At which strain along [0001] under uniaxial stress does the band gap of BaSrCaMgSi2O8 (P3m1) come to 4.73 eV, within 0.02 eV? Calculations with PBE in VASP 6.6.1 are used to answer this. Only the following settings can be computed: -3, -1.5, 0, +1.5 and +3 %.

The initial run is at +3 %. It gives 4.56 eV.

Starting from an extreme setting gave a value that is too low. That leaves settings on one side only, and the next run, with +1.5 %, gives 4.65 eV.

Fitting a straight line to the last two results puts the target near +0.2 %. The run is made at 0 %, the nearest available setting, giving 4.74 eV.

The value falls inside the tolerance, which ends the search.